### Adjusting pressure to reach a chosen volume per atom in TiSi2SnO8 (P3)

Task: find the pressure at which the volume per atom of TiSi2SnO8 (P3) reached 17.504 Å³, within 0.100 Å³. Calculations were run with PBEsol in Quantum ESPRESSO. Only the settings 0, 1.5, 3 and 4.5 GPa were available for runs.

The series began at 1.5 GPa, with a result of 18.151 Å³. Since the value was too high and pressure lowers the volume per atom, the setting was moved to 3 GPa. That run gave 17.439 Å³. That met the target within the tolerance. The search was closed after two runs. By interpolation between the runs, the setting for exactly 17.504 Å³ was about 2.86 GPa.